**Candidate search for a given effective electron mass among crystals that contain magnesium**

Target: an effective electron mass of 0.298 mₑ, within 0.007 mₑ, among 11 crystals that contain magnesium. Candidates are calculated one at a time with AM05 in VASP 6.6.1. The minimum direct gap of each candidate is known from earlier calculations:

```
candidate  structure  minimum direct gap (eV)
MgPbS2          R-3m                     1.36
Mg6TeSeS4       P3m1                     1.27
Mg2HfTiO6      Fm-3m                     1.27
Mg4TeSe2S         Pm                     1.90
Mg2ZrTiO6     P4/mmm                     1.20
Na2Mg2CS        P4mm                     0.88
Mg2Ag2CS        P4mm                     0.42
Mg2C3           Pnnm                     2.63
SrMgO2        P4/mmm                     1.94
MgAlGaSe4        I-4                     2.31
MgS        rock salt                     3.73
```

The choice relies on earlier results for crystals that contain magnesium: where the minimum direct gap is larger, the effective electron mass is mostly larger.

The search begins with Mg2C3, which gives 0.460 mₑ.

Above target. Na2Mg2CS, whose minimum direct gap is smaller at 0.88 eV, gives 0.176 mₑ.

By a linear estimate from the last two results, the target lies at about 1.63 eV in minimum direct gap. Next is MgPbS2 (1.36 eV): 0.301 mₑ.

This is the crystal that was sought. The search ends.